In this example we had 9 crystals that contain gallium and wanted to find one with a band gap of 1.0 eV, within 0.2 eV. We calculated the band gap with mBJ in VASP, one candidate at a time. All structures had been relaxed with PBEsol before we ran the calculations described here.

To guide the search, we used the mean atomic mass, which was already known for all candidates. The table below gives it.

```
candidate,structure,mean atomic mass (u)
Al2GaIn2Sb5,Imm2,96.21
GaAlN2,P4/mmm,31.18
Ga2AsN,P-4m2,57.09
GaAlN2,R-3m,31.18
GaIn3O6,R3,51.02
Zn2Al3GaO8,R-3m,29.24
InGaZnO4,R3m,44.85
AlGaO3,R-3c,28.94
Sr2GaSbO6,Fm-3m,46.27
```

Among crystals that contain gallium, a higher mean atomic mass had mostly gone together with a smaller band gap in earlier results. This pattern helped us decide which candidate to try.

1. We began with GaIn3O6 and obtained a band gap of 3.4 eV.
2. Since the value was too high, the next candidate needed a higher mean atomic mass. We took Al2GaIn2Sb5 (96.21 u), which gave 1.0 eV.

The value lay within the tolerance, so this crystal was the one, and the search was complete after two runs.